The question was which of these 12 crystals that contain oxygen has a band gap of 4.12 eV, give or take 0.10 eV. I ran the candidates one by one with PBE+D3 in SIESTA. The table lists the mean atomic mass of each candidate. These values were known beforehand.

```json
[
  {"candidate": "Na4SiGeO6 (Cm)", "mean atomic mass (u)": 24.06},
  {"candidate": "Na2SiO3 (Cmc2_1)", "mean atomic mass (u)": 20.34},
  {"candidate": "MgZn2CdO4 (P4mm)", "mean atomic mass (u)": 41.43},
  {"candidate": "LiAlO2 (P4/mmm)", "mean atomic mass (u)": 16.48},
  {"candidate": "LaAlO3 (Imma)", "mean atomic mass (u)": 42.78},
  {"candidate": "Ba2Sr3CdO6 (Pmm2)", "mean atomic mass (u)": 62.16},
  {"candidate": "Na2CO3 (C2/m)", "mean atomic mass (u)": 17.66},
  {"candidate": "KBiO2 (R-3m)", "mean atomic mass (u)": 70.02},
  {"candidate": "Na2ZnSiO4 (C222_1)", "mean atomic mass (u)": 25.43},
  {"candidate": "MgO (rock salt)", "mean atomic mass (u)": 20.15},
  {"candidate": "SrSnO3 (Pnma)", "mean atomic mass (u)": 50.87},
  {"candidate": "Si2GeSnO8 (Immm)", "mean atomic mass (u)": 31.29}
]
```

Among crystals that contain oxygen, a higher mean atomic mass mostly goes with a smaller band gap. That guides the choice here.

The first candidate was SrSnO3. Its band gap came out at 1.62 eV.

That is too low, so I picked a crystal with a lower mean atomic mass: Na2CO3, at 17.66 u. It gave 4.09 eV.

This one fits, so I stopped here.